# Search over biaxial strain in the (001) plane for a given in-plane stress in Co2Sn3 (P-4c2)

Calculations with PBEsol in VASP 6.6.1 serve to determine the biaxial strain in the (001) plane at which Co2Sn3 (P-4c2) reaches an in-plane stress of 3.99 GPa, within 0.40 GPa. Calculations can be carried out only at the following settings: -2, -1, +1 and +2 %.

A first run at −1 % yields −2.14 GPa. Because more stretching needs more tensile stress, a value that is too low indicates which side to search next. The choice is +1 %, giving 2.11 GPa.

From a linear estimate through the last two runs, the target lies near +1.9 %. The run at +2 %, the closest available, gives 4.06 GPa. After three runs, the search ends at +2 %, where the result of 4.06 GPa meets the target of 3.99 GPa.